Question: which of 10 crystals of three elements reaches a Young's modulus of 156.0 GPa, within 4.0 GPa? I compute candidates one by one using EAM in LAMMPS 22 Jul 2025. For each candidate, the volume per atom is already known from earlier calculations:

```
candidate          volume per atom (Å³)
Zr2TiAl (P4/mmm)                   20.7
FeNi6Pt (Pmm2)                     11.1
CoPdPt (I4mm)                      13.6
AlCu2Ag (Pm)                       14.7
Co2Cu4Ag (C2/m)                    12.7
Zr2FeAu3 (R-3m)                    18.1
Fe2Co3Pt3 (R3m)                    12.7
Co9PdPt2 (P4/mmm)                  12.0
Fe2Co3Ni3 (Pmmm)                   11.2
FeNiPd2 (P4/mmm)                   13.3
```

Earlier results for crystals of three elements show that those with a larger volume per atom mostly have a lower Young's modulus. I use this to guide the choice. I start with Co2Cu4Ag, which gives 85.3 GPa. Too low. I pick FeNi6Pt, with a smaller volume per atom of 11.1 Å³, and get 174.1 GPa. A linear estimate places the target at about 11.4 Å³ in volume per atom. Among the remaining crystals, Fe2Co3Ni3 (11.2 Å³) is nearest. Its result is 161.0 GPa. Above the target, so the next candidate should have a larger volume per atom. Co9PdPt2, at 12.0 Å³, gives 153.9 GPa. This is the crystal I was looking for, so the search ends here.